Which of 15 crystals of space group Pmn2_1 has an effective hole mass of 0.344 mₑ, within 0.060 mₑ? The effective hole mass is calculated with PBE in VASP for one candidate at a time. The band gap of every candidate is known from previous calculations and is collected in the following table.

```json
[
  {"candidate": "HfTiNi2Sn2", "band gap (eV)": 0.39},
  {"candidate": "NbVS5", "band gap (eV)": 0.67},
  {"candidate": "TiSiO4", "band gap (eV)": 1.64},
  {"candidate": "In2TeSe", "band gap (eV)": 0.64},
  {"candidate": "Zn6TeCN2", "band gap (eV)": 0.63},
  {"candidate": "SnSiO4", "band gap (eV)": 1.71},
  {"candidate": "Cs2InAuBr6", "band gap (eV)": 0.57},
  {"candidate": "LiAgCl2", "band gap (eV)": 2.39},
  {"candidate": "TiGeO4", "band gap (eV)": 1.56},
  {"candidate": "Si3Ge", "band gap (eV)": 0.44},
  {"candidate": "Sc2TiPbO6", "band gap (eV)": 2.11},
  {"candidate": "GaInN2", "band gap (eV)": 0.31},
  {"candidate": "MnCdS2", "band gap (eV)": 0.50},
  {"candidate": "InAlN2", "band gap (eV)": 0.98},
  {"candidate": "Al3Ga3As4P2", "band gap (eV)": 1.31}
]
```

Since earlier results for crystals of space group Pmn2_1 mostly pair a larger band gap with a larger effective hole mass, the candidates are chosen accordingly.

For TiGeO4, the first candidate, the calculated effective hole mass is 1.764 mₑ. Since the value is too high, GaInN2 is chosen next for its smaller band gap of 0.31 eV. It yields 0.136 mₑ. A linear estimate from the last two results places the target near a band gap of 0.47 eV. The closest remaining candidate is Si3Ge, at 0.44 eV, which yields 0.229 mₑ. The result is too low. The next candidate therefore has a larger band gap: MnCdS2, at 0.50 eV, which gives 0.329 mₑ. With this result the search is complete after four runs, and this crystal is the one sought.